**A crystal with a chosen band gap among crystals that contain magnesium**

For 10 crystals that contain magnesium I look for a band gap of 0.72 eV, allowing 0.06 eV. The band gap is calculated in GPAW with PBE, one candidate after another. Before these calculations I relaxed the crystal structures with a different method, PBEsol.

For every candidate I already have the mean atomic mass, as the following table shows.

| candidate | mean atomic mass (u) |
|---|---|
| MgSc2SnO6 (P-6m2) | 32.9 |
| MgZnSn2Se4 (Pm) | 80.4 |
| MgBeCdS3 (P3m1) | 40.3 |
| MgSiAs2 (Pna2_1) | 50.6 |
| Mg3Zn3Se5S (P3m1) | 58.0 |
| Mg5ZnSe6 (Cmmm) | 55.1 |
| MgF2 (Pbcn) | 20.8 |
| MgCd2Te3 (Imm2) | 105.3 |
| MgCd3TeSe3 (P3m1) | 90.8 |
| MgCd3Se2S2 (Cmm2) | 72.9 |

Earlier results for crystals that contain magnesium show that those with a higher mean atomic mass mostly have a smaller band gap, and I use this to guide the choice.

For MgSiAs2, the first candidate, the result is 1.41 eV. Since the result lies above the target, I choose a candidate with a higher mean atomic mass. It is Mg5ZnSe6 (55.1 u), and the result is 0.70 eV. This crystal fits 0.72 eV, and it ends the search after two runs.